Here it is shown how the biaxial strain in the (0001) plane can be found at which the density of Al3InO6 (R3) equals 4.964 g/cm³ to within 0.020 g/cm³. Each run is a calculation with MACE-MPA-0 in MACE 0.3.16. It should be kept in mind that runs are possible at -1.2, 0, +1.2 and +2.4 % and at no other settings.

A value of 4.994 g/cm³ is found in the first run, which is made at 0 %.

The result obtained so far is too high. This can be corrected by using the fact that stretching a crystal usually lowers its density. On that basis +1.2 % is chosen, giving 4.911 g/cm³. For the target of 4.964 g/cm³, the two neighbouring settings 0 % and +1.2 % bracket the value, but each misses it by more than the tolerance. The closest result is therefore taken: 4.994 g/cm³, obtained with 0 %. A linear estimate places the target at about +0.4 %.